Setting the biaxial strain in the (001) plane to obtain a given band gap for TaNb2VO10 (Pm)

We ask at which biaxial strain in the (001) plane the band gap of TaNb2VO10 (Pm) reaches 1.62 eV within 0.01 eV, and answer this with PBE calculations in CP2K. We compute this quantity only at -1.5, -0.75, 0, +0.75 and +1.5 %.

We start at 0 % and obtain 1.57 eV. The value falls short of the target. Since one run does not reveal the direction, we calculate a second point at −1.5 % and obtain 1.67 eV. A linear estimate from the last two runs puts the target near −0.75 %, so we run at −0.75 %, the closest available setting, and obtain 1.62 eV. The result meets the tolerance, and no further runs are needed.